# Target maximum zone-centre phonon frequency without LO shift: candidates from crystals that contain potassium

Aim: find among 9 crystals that contain potassium one whose maximum zone-centre phonon frequency without LO shift is 495.10 cm⁻¹, within 20.00 cm⁻¹. Candidates are run one by one with PBE+D3(BJ) in CP2K.

Each candidate's mean atomic mass is already on hand and is given in the table below.

```
candidate	structure	mean atomic mass (u)
KI	rock salt	83.0
KBiO3	R-3c	59.2
K8Te3Se	Pm-3m	64.5
RbKSn2I6	P4/mmm	112.3
KInSn2O6	P4/mmm	48.7
K2BaS2	P-3m1	55.9
KH	rock salt	20.1
K8SeO3	Pm-3m	36.6
K8SeS3	Pm-3m	40.7
```

For crystals that contain potassium, earlier data show a lower maximum zone-centre phonon frequency without LO shift mostly accompanying a higher mean atomic mass. That trend informs which candidate comes next. A first run on K2BaS2 returns a maximum zone-centre phonon frequency without LO shift of 203.47 cm⁻¹. Since that is too low, KH is run next for its lower mean atomic mass (20.1 u). It gives 494.30 cm⁻¹. This crystal is the one sought, and the search ends.